## Tuning ZrTiO4 (Cmmm) to a set minimum direct gap through the biaxial strain in the (100) plane

Search for ZrTiO4 (Cmmm): at what biaxial strain in the (100) plane is the minimum direct gap equal to 2.287 eV, within 0.007 eV? Each run is a PBEsol calculation in VASP. Runs are available only at -1.6, -0.8, 0, +0.8 and +1.6 %.

The search starts at 0 %. The result is 2.252 eV. Too low. A second run at -0.8 % shows which way to go. It gives 2.290 eV. Result: -0.8 %, with 2.290 eV. This meets the target.